# Crystals that contain sulfur screened by minimum direct gap

Target: a minimum direct gap of 0.408 eV ± 0.060 eV. Candidates: 9 crystals that contain sulfur. Method: LDA, SIESTA 5.4.2, one candidate per run.

The candidates and their mean nearest-neighbour distance, as obtained in earlier calculations, are set out below.

<table>
<tr><th>candidate</th><th>structure</th><th>mean nearest-neighbour distance (Å)</th></tr>
<tr><td>SnPb4Te4S</td><td>R3m</td><td>3.11</td></tr>
<tr><td>Zn4Te2SeS</td><td>P3m1</td><td>2.46</td></tr>
<tr><td>Mo2Se3S</td><td>P3m1</td><td>2.48</td></tr>
<tr><td>MgZnCd2S4</td><td>Pm</td><td>2.38</td></tr>
<tr><td>AlInS3</td><td>R-3c</td><td>2.40</td></tr>
<tr><td>In2SeS</td><td>P3m1</td><td>2.58</td></tr>
<tr><td>Mg5PbSe3S3</td><td>Cm</td><td>2.49</td></tr>
<tr><td>Hg2SnPb2S5</td><td>R3m</td><td>2.80</td></tr>
<tr><td>Mo4Te2Se3S3</td><td>Pm</td><td>2.48</td></tr>
</table>

Earlier work on crystals that contain sulfur shows that a larger mean nearest-neighbour distance is mostly found together with a smaller minimum direct gap, and this is used to direct the search.

Mo2Se3S is calculated first, giving a minimum direct gap of 1.267 eV.

Too high. Moving to a larger mean nearest-neighbour distance, the search takes Hg2SnPb2S5, whose mean nearest-neighbour distance is 2.80 Å, and obtains 0.500 eV.

Since the value lies above the target, SnPb4Te4S is chosen for its larger mean nearest-neighbour distance of 3.11 Å. Its result is 0.410 eV.

This crystal meets the target of 0.408 eV, which concludes the search after three runs.